This section follows a search through 8 crystals of space group C2/m for a density of states near the Fermi level of 0.79 states/eV per atom, with a tolerance of 0.03 states/eV per atom, where each candidate was calculated in turn with PBE in GPAW 26.7.0. Before these calculations, all structures were relaxed with LDA. For every candidate, the table below gives the mean atomic mass, which was known beforehand.

| candidate | mean atomic mass (u) |
|---|---|
| InNiPt2 | 140.92 |
| RbKRe4As4 | 116.91 |
| KYAl8 | 34.39 |
| Nb2W3Mo2 | 132.75 |
| CdNiPt2 | 140.32 |
| TiNbAl6 | 37.83 |
| Be3Cu | 22.65 |
| Hf2Ta3 | 179.97 |

Since earlier results for crystals of space group C2/m mostly pair a higher mean atomic mass with a higher density of states near the Fermi level, candidates were chosen with this in mind.

RbKRe4As4 is taken first, and its density of states near the Fermi level comes to 0.49 states/eV per atom.

The value is too low, which points to a crystal with a higher mean atomic mass, and InNiPt2, whose mean atomic mass is 140.92 u, yields 0.72 states/eV per atom.

Since the result lies below the target, the next candidate has a higher mean atomic mass. It is Hf2Ta3, at 179.97 u, and it gives 1.30 states/eV per atom.

After three runs, the search closes without finding the crystal. The rule that guided it, applied to the values obtained, calls for a mean atomic mass from 140.92 u to 179.97 u, but no remaining candidate has a mean atomic mass in that range. The closest value came from InNiPt2, which gave 0.72 states/eV per atom.